I looked for a crystal among 13 crystals that contain oxygen whose mean nearest-neighbour distance is 1.8018 Å to within 0.0200 Å, computing one at a time with PET-MAD-S 1.6+D3(BJ) in UPET.

The table gives the mean atomic mass, known beforehand for all candidates.

| candidate | structure | mean atomic mass (u) |
|---|---|---|
| ScInCdO4 | R3m | 48.03 |
| SiPbO3 | Amm2 | 56.66 |
| HfSi2SnO8 | Cmmm | 40.11 |
| Zr3TiO8 | I-42m | 37.46 |
| HfSnO4 | Cmmm | 60.20 |
| TaNbO5 | Pmn2_1 | 50.55 |
| B6O | R-3m | 11.55 |
| Al4GeO8 | C2/m | 23.73 |
| H15C14SO | P-1 | 7.46 |
| MgZn3O4 | Amm2 | 35.56 |
| CdSnO2 | P2_1/m | 65.78 |
| Ba3ZrHf2O9 | P4/mmm | 66.95 |
| GeO2 | I4_1/amd | 34.88 |

Earlier results for crystals that contain oxygen show that a higher mean atomic mass mostly goes with a larger mean nearest-neighbour distance, which guides the choice here. First candidate GeO2, result 1.8621 Å. Since the value is too high, the next candidate is Al4GeO8, whose mean atomic mass is lower (23.73 u). Result: 1.7903 Å. This crystal fits, so the search stops.